# Finding the biaxial strain in the (0001) plane that gives Ga8Se5S3 (P3m1) a chosen band gap

We seek the biaxial strain in the (0001) plane at which Ga8Se5S3 (P3m1) has a band gap of 0.73 eV, to within 0.02 eV, and determine it with LDA calculations in VASP. The crystal structures had been relaxed beforehand with another method, r2SCAN+D3(BJ). Only a discrete set of settings can be examined here, namely -1, -0.5, 0, +0.5 and +1 %.

The search starts at 0 %, where the calculation gives 0.94 eV. Since the value is too high and a single run gives no direction, a further run follows at +0.5 %. It gives 0.83 eV. A straight line through the last two points meets the target at about +0.95 %. The nearest available setting, +1 %, yields 0.72 eV. The target of 0.73 eV is thus met within the tolerance, and the search ends.